The search looks for the pressure that brings the change in volume per atom of LaC2 (I4/mmm) to -4.1 % within 0.3 %, using LDA calculations in Quantum ESPRESSO 7.5. Calculations can be run at 2.5, 5, 7.5 and 10 GPa and at no other settings.

The first run, at 10 GPa, gives -7.6 %. The first run used an end of the available range and gave a value below the target. Only settings on one side remain, so 5 GPa is run next. It gives -4.2 %. The tolerance is met, which completes the search after two runs.